Which of 12 crystals of space group C2/m has a maximum zone-centre phonon frequency without LO shift of 1945 cm⁻¹, within 30 cm⁻¹? I calculate the maximum zone-centre phonon frequency without LO shift with PET-MAD-S 1.6+D3(BJ) in UPET, one candidate at a time.

For each candidate, the mean nearest-neighbour distance is known from earlier work, and I collect the values in the following table.

| candidate | mean nearest-neighbour distance (Å) |
|---|---|
| Sc2Al2GaN5 | 2.050 |
| CaC2 | 1.689 |
| TiSn2S6 | 2.497 |
| Y6ScAlN8 | 2.344 |
| InSe | 2.671 |
| Sc4AlN5 | 2.154 |
| ZnSiO3 | 1.754 |
| Sn2Se3S | 2.637 |
| SbBr3 | 2.815 |
| As2Se3 | 2.458 |
| Sb2Te2Se | 2.889 |
| Bi4Te3S3 | 2.862 |

For crystals of space group C2/m, a larger mean nearest-neighbour distance has mostly gone with a lower maximum zone-centre phonon frequency without LO shift in earlier results, and this guides my choice. Starting with Sc4AlN5, I find 678 cm⁻¹. The result is below the target. I therefore choose CaC2, with a smaller mean nearest-neighbour distance of 1.689 Å, and get 1929 cm⁻¹. This is the crystal I was looking for, so the search ends after two runs.